Calculations with PBEsol in the unnamed code are used to search 9 sheets that contain tungsten for a minimum direct gap of 1.967 eV, within 0.030 eV. One candidate is calculated at a time. For each candidate, the mean nearest-neighbour distance is already known from previous calculations and is listed below.

| candidate | mean nearest-neighbour distance (Å) |
|---|---|
| W4S3O5 | 2.11 |
| WSe2 | 2.52 |
| WS2 | 2.40 |
| WO2 | 2.03 |
| WSeS | 2.44 |
| WMoTe3S | 2.55 |
| CrWO6 | 1.71 |
| WTe2 | 2.71 |
| WMoO6 | 1.77 |

Among sheets that contain tungsten, a larger mean nearest-neighbour distance has in earlier results mostly gone with a smaller minimum direct gap. The choice of candidates is guided accordingly. The initial candidate is WMoO6, which gives 2.172 eV. The result lies above the target, so WO2 is taken next because of its larger mean nearest-neighbour distance of 2.03 Å. It gives 1.960 eV. The search concludes with WO2, whose value of 1.960 eV is within tolerance of the target of 1.967 eV.